**Which biaxial strain in the (010) plane brings LaAg2 (Imma) to the desired density**

The task was to determine the biaxial strain in the (010) plane that brings the density of LaAg2 (Imma) to 7.97 g/cm³ within 0.01 g/cm³. I used r2SCAN in the unnamed code for this. The calculations can only be carried out at 0, +1, +2 and +3 %, so the answer is limited to these settings.

The calculation at 0 %, the first of the series, gave 8.06 g/cm³. It is known that stretching a crystal usually lowers its density. As the value was too high, the next run used +1 %, and the result was 8.02 g/cm³. The last two runs, joined by a straight line, suggest about +2.2 %. At +2 %, the nearest setting available, the result was 7.97 g/cm³. With this result the target is met within the tolerance, after three runs.